# Which of the crystals that contain tin has the wanted bulk modulus

Among 10 crystals that contain tin, which one reaches a bulk modulus of 189.9 GPa, to within 6.0 GPa? Candidates are calculated one by one with PET-OMat-S in UPET. Earlier calculations already give the volume per atom for every candidate. These values are collected in the following table.

| candidate | structure | volume per atom (Å³) |
|---|---|---|
| Si5SnC6 | P31m | 11.330 |
| Zr6SiSnB | P-62c | 19.807 |
| CdAuSn2 | P-3m1 | 26.637 |
| CsRbCdSnI6 | P2/m | 45.507 |
| Co2IrSn3 | Cmmm | 18.219 |
| MgCu2SnTe4 | I-4 | 30.677 |
| Ga2Pt9Sn | P-3m1 | 15.793 |
| InNiCuSn | Pmm2 | 17.784 |
| CeSn3 | Cu3Au type | 26.311 |
| Co5CuSn2 | Pmm2 | 13.161 |

For crystals that contain tin, earlier results suggest that a larger volume per atom mostly goes with a lower bulk modulus, and the choice of candidates follows this. The first candidate is MgCu2SnTe4, and its bulk modulus comes out as 41.9 GPa. Since the value is too low, a smaller volume per atom is needed. Si5SnC6 has 11.330 Å³ and gives 191.7 GPa. The search is complete after two runs, since this crystal is the one that was looked for.